### Which of the thallium-doped crystals has the wanted substitution energy

The question is which of 8 thallium-doped crystals has a substitution energy of 8.41 eV, within 0.07 eV. I calculated the substitution energy with HSE06 in the unnamed code, one candidate at a time. For each candidate, the distance to the site's neighbours is already available from earlier calculations:

```
candidate,crystal structure,defect,mean distance to neighbours (Å)
InBiO3,R3c,"Tl-doped, cell of 40 atoms",2.27
In3AgP2Se2,P-4m2,"Tl-doped, cell of 32 atoms",2.60
Sc2AlSi2,P4/mbm,"Tl-doped, cell of 30 atoms",2.75
In2SnBi2,C2/m,"Tl-doped, cell of 30 atoms",3.21
ScSiSe3,–,"Tl-doped, sheet, cell of 40 atoms",2.63
InAg2BSe4,I-4,"Tl-doped, cell of 32 atoms",2.67
AlAgO2,P6_3/mmc,"Tl-doped, cell of 32 atoms",2.16
Mg2Pt,I4/mcm,"Tl-doped, cell of 24 atoms",2.85
```

Among thallium-doped crystals, the earlier data show distance to the site's neighbours and substitution energy mostly moving in opposite directions: a larger distance to the site's neighbours usually means a lower substitution energy. The choice of candidates follows that.

Starting with Tl-doped ScSiSe3, the calculated substitution energy is 2.22 eV. Too low means going to a smaller distance to the site's neighbours. For Tl-doped AlAgO2 (distance to the site's neighbours 2.16 Å) the result is 8.37 eV. This crystal fits 8.41 eV, which means the search is over after two runs.